## Finding a target density of states near the Fermi level among films that contain iridium

The task is to find a crystal with a density of states near the Fermi level of 0.575 states/eV per atom, within 0.050 states/eV per atom. There are 13 films that contain iridium to choose from. We calculate them one by one with PBE in VASP 6.6.1. Earlier calculations give the mean nearest-neighbour distance of each candidate. The table below lists them.

```
candidate,crystal structure,film,mean nearest-neighbour distance (Å)
Co4Ir(100),C2/m,3.6 Å,2.40
IrTe2(110),C2/m,9.3 Å,2.58
IrW(001),Pmma,9.7 Å,2.71
ZnIr2Si2(0001),P-3m1,11.0 Å,2.43
IrWO4(100),Cmmm,13.2 Å,1.96
Al2PtIr(110),P4/mmm,4.1 Å,2.62
PdIr4(100),C2/m,4.0 Å,2.62
IrRu(10-11),R-3m,4.7 Å,2.59
Al6Co2CuIr3(10-10),P-3m1,10.9 Å,2.49
Al3NiCuIr(110),P4mm,4.2 Å,2.50
Ir2SiGe(100),P2_1,4.8 Å,2.47
IrMoO5(010),Amm2,7.9 Å,1.88
Al4CuIr(100),I422,6.1 Å,2.47
```

We choose the next candidate with a rule from earlier results. For films that contain iridium, the density of states near the Fermi level is mostly higher when the mean nearest-neighbour distance is larger. First we calculate Al6Co2CuIr3(10-10). Its density of states near the Fermi level is 0.453 states/eV per atom. The value is below the target. Next comes IrTe2(110), whose mean nearest-neighbour distance is larger at 2.58 Å. The result is 0.550 states/eV per atom. The result is close enough to 0.575 states/eV per atom, and the search stops here.